Finding the strain along [0001] under uniaxial stress that gives SiSnC2 (P3m1) a chosen minimum direct gap

The goal is to find the strain along [0001] under uniaxial stress that gives SiSnC2 (P3m1) a minimum direct gap of 2.130 eV, within 0.020 eV. Calculations with r2SCAN in VASP are used for this. The crystal structures had been relaxed with PBEsol before these calculations. Results can be computed for -3, -2, -1 and 0 %, but not for any other setting.

A first run is made at -3 %. It gives 2.368 eV. A value above the target at the end of the range leaves only one direction open. The run with -2 % comes next and gives 2.268 eV. I drew a straight line through the last two results. It meets the target at about -0.6 %. The nearest setting is -1 %, which gives 2.138 eV. The target of 2.130 eV is met within the tolerance. The search took three runs.

All runs are collected in the following table. They appear in the order in which they were done.

\begin{tabular}{lr}
\hline
strain (\%) & minimum direct gap (eV) \\
\hline
-3 & 2.368 \\
-2 & 2.268 \\
-1 & 2.138 \\
\hline
\end{tabular}